We look for a crystal among 13 crystals of space group C2 that contain phosphorus with a formation energy of -0.28 eV/atom, to within 0.02 eV/atom. Each candidate is calculated separately, using PBE in VASP. The following table gives the volume per atom for each candidate, as obtained in earlier calculations.

<table>
<tr><th>candidate</th><th>volume per atom (Å³)</th></tr>
<tr><td>Ga2AsP</td><td>22.2</td></tr>
<tr><td>GaInAsP</td><td>25.0</td></tr>
<tr><td>In6SbAsP4</td><td>28.5</td></tr>
<tr><td>Al5Sb2P3</td><td>24.1</td></tr>
<tr><td>In4SbAsP2</td><td>29.6</td></tr>
<tr><td>In2AsP</td><td>28.0</td></tr>
<tr><td>Al3As2PO12</td><td>14.3</td></tr>
<tr><td>Al2Ga4AsP2N3</td><td>15.8</td></tr>
<tr><td>NdMn2P2</td><td>16.6</td></tr>
<tr><td>Al2AsP</td><td>22.2</td></tr>
<tr><td>Al2B3P5</td><td>15.0</td></tr>
<tr><td>Al2Ga4As3P2N</td><td>20.1</td></tr>
<tr><td>MnFe2Ni3P2</td><td>11.2</td></tr>
</table>

In earlier results for crystals of space group C2 that contain phosphorus, the formation energy has mostly been higher where the volume per atom is larger, so the volume per atom serves as a guide for picking candidates.

The search begins with Al2B3P5, whose formation energy is -0.33 eV/atom.

That is too low, so the next candidate has a larger volume per atom: NdMn2P2, with 16.6 Å³. It gives -0.81 eV/atom.

Against the rule of thumb, NdMn2P2 takes us further from the target. Clearly other factors matter besides the volume per atom, so the search continues. Since the value is too low, we pick Al2AsP, whose volume per atom is larger at 22.2 Å³. The calculation gives -0.55 eV/atom.

The linear estimate from the last two results is a volume per atom of about 28.0 Å³. We take In2AsP, the nearest candidate left with 28.0 Å³, and obtain -0.23 eV/atom.

The target lies below this result, so the search continues with GaInAsP, which has a smaller volume per atom of 25.0 Å³. It yields -0.28 eV/atom.

Since this matches -0.28 eV/atom within the tolerance, the search ends with this crystal.